Which of 10 films with (11-20) faces has an ionisation energy of 7.27 eV, within 0.03 eV? To answer this, the ionisation energy is calculated for one candidate at a time with r2SCAN in VASP. The calculations start from structures previously relaxed with LDA.

Each candidate's band gap, from earlier calculations, appears in the table below.

| candidate | crystal structure | film | band gap (eV) |
|---|---|---|---|
| GaInN2(11-20) | – | 8 Å, In at the surface | 1.12 |
| Pb3TeSeS(11-20) | P3m1 | 8.6 Å | 1.29 |
| Ga2In2As3P(11-20) | R3m | 10.2 Å | 1.06 |
| AlGa4As3P2(11-20) | R3m | 5.9 Å | 0.48 |
| MgZnO2(11-20) | R3m | 6.4 Å | 2.42 |
| NaSnP(11-20) | P6_3mc | 3.8 Å | 0.84 |
| Hg2TeSe(11-20) | P3m1 | 4.4 Å | 1.82 |
| LiNbO3(11-20) | R3c | 10.1 Å | 3.53 |
| ZnCdPF(11-20) | P-6m2 | 8.1 Å | 1.51 |
| In3AsP2(11-20) | P3m1 | 8.3 Å | 1.52 |

For films with (11-20) faces, earlier results indicate that the ionisation energy is mostly higher where the band gap is larger. This trend guides the choice.

First in line is GaInN2(11-20). Its calculated ionisation energy is 5.50 eV. Since the result falls short of the target, the next candidate is LiNbO3(11-20), with a larger band gap of 3.53 eV. Its result is 7.26 eV. The result matches the target of 7.27 eV within the tolerance, so this is the crystal that was looked for.